Question: at which biaxial strain in the (001) plane does the strain normal to the plane of TiWTe8 (P422) reach 0.63 %, within 0.08 %? Calculations with PBEsol in VASP are used to find out. We can set up runs at -2.4, -1.2, +1.2 and +2.4 % and at no other setting.

Beginning with +2.4 %, the value comes out at -0.85 %. A crystal that is stretched in a plane usually gets thinner across it. With the value too low, that points to -1.2 % as the next setting. Result: 0.31 %. Straight-line estimate: -2.2 %. The run at -2.4 %, nearest to it, yields 0.67 %. This meets the target of 0.63 %. Search ends.